# TiMoN2 (P6_3/mmc): reaching a set strain normal to the plane by adjusting biaxial strain in the (0001) plane

I am looking for the biaxial strain in the (0001) plane at which the strain normal to the plane of TiMoN2 (P6_3/mmc) comes to 0.45 % (within 0.10 %), using LDA in Quantum ESPRESSO 7.5. I can only run calculations at the following settings: -2, -1, +1 and +2 %.

At +1 % I get −0.47 %.

The value so far was too low. Since a crystal that is stretched in a plane usually gets thinner across it, I moved to −2 %, on the side this points to, and obtained 0.93 %.

Fitting a line to the last two runs puts the target at about −1.0 %, so I went to −1 % as the nearest setting. It gives 0.47 %.

With that, the target of 0.45 % is met within the tolerance, after three runs in total.

Below is the full list of my runs up to this point, given in the order I ran them.

| strain (%) | normal strain (%) |
|---|---|
| 1 | −0.47 |
| −2 | 0.93 |
| −1 | 0.47 |